The aim was a band gap of 3.964 eV for HfO2 (fluorite), with a tolerance of 0.006 eV, reached by varying the pressure. All runs were done in Quantum ESPRESSO at the PBE level. Runs were available for 0, 4, 8 and 12 GPa, and only for these.

The first run, at 0 GPa, gave 3.882 eV. With the first run at the end of the range and its value too low, only one direction was left to search. The run at 4 GPa followed and returned 3.926 eV.

A linear estimate from the last two runs put the target at about 7.5 GPa. The run was made at 8 GPa, the closest setting available, and gave 3.966 eV. This was within the tolerance, and the search ended after three runs.